Biaxial strain in the (001) plane as a means of setting the minimum direct gap of GaN (zinc blende)

This entry records the search for the biaxial strain in the (001) plane at which the minimum direct gap of GaN (zinc blende) reaches 2.882 eV, within 0.020 eV. Each run is a G0W0@PBE calculation performed in VASP. All structures used here were previously relaxed with PBEsol. Calculations are available only at the following settings: 0, +0.8, +1.6 and +2.4 %.

Starting at 0 %, the value obtained is 2.925 eV.

At the extreme setting used first, the value was too high. This leaves only the settings on one side to be tried. The run at +0.8 % gives 2.808 eV. The search ends without a setting that satisfies the tolerance. The results for 0 % and +0.8 %, which are adjacent among the available settings, bracket the target of 2.882 eV, yet both fall outside the tolerance. The nearest result is 2.925 eV, at 0 %. A straight line between the two points meets the target at approximately +0.29 %.